Searching crystals of two elements for a target maximum zone-centre phonon frequency without LO shift

The search covers 11 crystals of two elements and seeks a maximum zone-centre phonon frequency without LO shift of 293.9 cm⁻¹, within 30.0 cm⁻¹. The maximum zone-centre phonon frequency without LO shift of each candidate is calculated separately with PBE in VASP 6.6.1. The volume per atom of the candidates, as obtained in earlier calculations, is summarised in the following table.

```
candidate   structure  volume per atom (Å³)
FeCu3      Cu3Au type                  12.1
HfC            P6_3mc                  15.7
AlRu        CsCl type                  13.5
SiSn        rock salt                  22.6
EuTe        rock salt                  34.7
ZrH          P4_2/mmc                  13.1
Ru2W            P-3m1                  14.9
Pd2Pt          I4/mmm                  15.4
ZnBe5          P6/mmm                   9.4
WSe3           P6/mmm                  32.8
HgS          wurtzite                  27.1
```

Within crystals of two elements, earlier results link a larger volume per atom to a smaller value of maximum zone-centre phonon frequency without LO shift in most cases. The candidates are chosen accordingly. The search starts with Pd2Pt, whose maximum zone-centre phonon frequency without LO shift comes out as 188.0 cm⁻¹. This result is too low, so the next candidate has a smaller volume per atom: ZrH, with 13.1 Å³. It gives 1302.3 cm⁻¹. From a linear estimate, the target corresponds to a volume per atom of about 15.2 Å³. The search continues with Ru2W, whose volume per atom of 14.9 Å³ is nearest, and obtains 208.2 cm⁻¹. Because the result is too low, AlRu is calculated next. Its volume per atom of 13.5 Å³ is smaller, and it yields 308.7 cm⁻¹. The crystal therefore meets the requirement, and no further candidate is examined.